## A search by Young's modulus among crystals that contain chlorine

Which of these 11 crystals that contain chlorine has a Young's modulus of 43.05 GPa, within 2.00 GPa? Each candidate is calculated in turn, with PET-MAD-S 1.6 in UPET.

We start from known values. Earlier calculations give the following mean nearest-neighbour distance for the candidates:

| candidate | mean nearest-neighbour distance (Å) |
|---|---|
| Cs3RbCl4 (Im-3m) | 3.551 |
| Na3ClF2 (C2/c) | 2.323 |
| Cs2SnPbCl6 (Fm-3m) | 3.029 |
| Y3BiCl12 (Im-3m) | 2.634 |
| Cu4I3Cl (Cm) | 2.467 |
| CaClF (P4/nmm) | 2.550 |
| CsRbLiInCl6 (F-43m) | 2.754 |
| CsCdCl3 (cubic perovskite) | 2.845 |
| LiTaNCl (P-6m2) | 2.264 |
| Li2TaNbN2Cl2 (P3m1) | 2.257 |
| Na4MgTe2BrCl (I4mm) | 2.775 |

Among crystals that contain chlorine, earlier results link the two properties. When the mean nearest-neighbour distance is larger, the Young's modulus is mostly lower. The choice follows this. Cs3RbCl4 is calculated first. It gives 30.13 GPa. The value falls short. The choice moves to a smaller mean nearest-neighbour distance: CsCdCl3, at 2.845 Å. It gives 43.57 GPa. The tolerance is met, so this is the crystal we wanted.